Calculations with PBEsol in Quantum ESPRESSO are used to find the thickness of a film with (11-20) faces that brings the density of states near the Fermi level of NbVN2 (P-6m2) to 0.373 states/eV per atom, within 0.020 states/eV per atom. Calculations are available only at the following settings: 4.3, 5.7, 7.1 and 8.5 Å.

Starting at 4.3 Å, the value comes out as 0.869 states/eV per atom. A value that is too high at an extreme setting leaves one direction open. The search moves to 5.7 Å, which gives 0.519 states/eV per atom. Moving further in the same direction, the run at 7.1 Å gives 0.425 states/eV per atom. The last step went the right way but not far enough, so the next run is at 8.5 Å. It gives 0.378 states/eV per atom. The value falls inside the tolerance around the target, 0.373 states/eV per atom, and the search ends.